Selecting a crystal by ionisation energy from films that contain magnesium

Which of 14 films that contain magnesium has an ionisation energy of 5.034 eV, within 0.100 eV? We calculate the ionisation energy for one candidate at a time with PBE in GPAW 26.7.0. Earlier calculations provide the following values of the band gap for the candidates.

| candidate | crystal structure | film | band gap (eV) |
|---|---|---|---|
| Mg2Zn2ClF7(100) | – | 13 Å, Cl at the surface | 1.47 |
| MgHg2Te2Se(100) | I-4m2 | 4.6 Å | 1.28 |
| Mg2ZnCdO4(11-20) | P3m1 | 8.4 Å | 1.59 |
| CaMg2Bi2(11-20) | P-3m1 | 4.8 Å | 1.27 |
| Mg2Ti3O8(100) | C2/m | 14.6 Å | 2.62 |
| MgV2O6(010) | C2/m | 3.5 Å | 2.44 |
| MgTiCu2O4(010) | C2/m | 4.6 Å | 0.16 |
| MgGeN2(010) | Pna2_1 | 16.6 Å | 2.18 |
| NaMgAs(001) | P4/nmm | 14.4 Å | 1.00 |
| Mg2AsI(11-20) | R3m | 8.8 Å | 1.34 |
| Mg2ZnCdS4(11-20) | P3m1 | 10.1 Å | 2.46 |
| MgZn2O3(010) | Cmc2_1 | 17.0 Å | 1.58 |
| MgPbTeSe(11-20) | R3m | 6.4 Å | 0.77 |
| Mg3ZnO4(010) | C2/m | 7.6 Å | 1.32 |

The choice follows a trend in earlier results for films that contain magnesium: where the band gap is larger, the ionisation energy is mostly higher as well. The first candidate is Mg2ZnCdS4(11-20), with an ionisation energy of 6.181 eV. The result lies above the target. We move to a smaller band gap and take Mg2ZnCdO4(11-20) (1.59 eV), which yields 5.659 eV. A straight line through the last two results puts the target at a band gap of about 0.55 eV. Of the remaining candidates, MgPbTeSe(11-20) comes nearest (0.77 eV) and gives 4.654 eV. Joining the last two results by a straight line gives a band gap of roughly 1.08 eV. We take NaMgAs(001) (1.00 eV), the nearest candidate left, and obtain 3.005 eV. With NaMgAs(001), the result moves the wrong way despite the rule of thumb. Other factors besides the band gap matter, and the search goes on. Since the value is too low, the next choice is MgZn2O3(010), with a larger band gap of 1.58 eV. The calculation returns 6.315 eV. We next calculate Mg2AsI(11-20), whose band gap of 1.34 eV lies nearest to the estimate of about 1.36 eV from a straight line through the last two results. It gives 5.081 eV. This crystal matches the target of 5.034 eV, so no further candidate is needed.